For Na4AuBiS4 (C2/m), I want to know at which strain along [010] under uniaxial stress the mean nearest-neighbour distance equals 2.6469 Å to within 0.0010 Å. I run UPET 0.3.1 with PET-MAD-S 1.6 at a series of settings to find out. I have set up calculations at -3.6, -2.4, -1.2 and 0 % only. Settings between these values are not possible.

I started at 0 %, which gives 2.6691 Å. The value so far was too high. Since stretching a crystal usually moves its atoms apart, I moved to -2.4 %, on the side this points to, and obtained 2.6543 Å. The linear estimate from the last two runs is about -3.6 %. At -3.6 %, the nearest setting I can use, the result is 2.6476 Å. This is within the tolerance, so I stopped the search after three runs.